Band gap across crystals of space group R3m that contain nitrogen: locating a match

Goal: a band gap of 2.22 eV, with a tolerance of 0.10 eV. Candidates: 10 crystals of space group R3m that contain nitrogen. Method: r2SCAN in VASP, one crystal per run. These calculations used structures already relaxed with PBE. The mean atomic mass is already known for every candidate:

| candidate | mean atomic mass (u) |
|---|---|
| Sc4In3N7 | 44.5 |
| YSc2InN4 | 43.7 |
| Ga4AsP2N | 53.7 |
| ScGaN2 | 35.7 |
| TiCrCN | 31.5 |
| HfWCN | 97.1 |
| In4AsP2N | 76.3 |
| Al4AsP2N | 32.4 |
| ScBN2 | 20.9 |
| YAlN2 | 36.0 |

The choice rests on earlier results for crystals of space group R3m that contain nitrogen. There, the band gap is mostly smaller where the mean atomic mass is higher. ScGaN2 comes first, with a band gap of 2.38 eV. Too high. A crystal with a higher mean atomic mass comes next: YAlN2, at 36.0 u. It gives 2.24 eV. This is the crystal that was looked for.